**Which of the crystals of space group Fm-3m that contain antimony has the wanted bulk modulus?**

Which of 9 crystals of space group Fm-3m that contain antimony has a bulk modulus of 148.33 GPa, within 6.00 GPa? We calculate the bulk modulus for one candidate at a time with PET-OMat-S in UPET. From earlier calculations, we have the following values of formation energy for the candidates.

| candidate | formation energy (eV/atom) |
|---|---|
| Pd7Sb | -0.240 |
| Ir7Sb | 0.078 |
| Li3Sb | -0.639 |
| Ba2SbAsS6 | -0.826 |
| Ca6BiSbN2 | -1.071 |
| Ni7Sb | -0.032 |
| Pt7Sb | -0.116 |
| AlFe6SbN2 | -0.119 |
| BiSb3 | 0.259 |

For crystals of space group Fm-3m that contain antimony, a higher formation energy has mostly gone along with a higher bulk modulus in earlier results. That trend guides which candidate to try. First up is Pt7Sb, which gives 203.26 GPa. The last result is too high, which points to a crystal with a lower formation energy. For Pd7Sb, with -0.240 eV/atom, we get 149.22 GPa. That makes it the crystal the search was after, and it ends after two runs.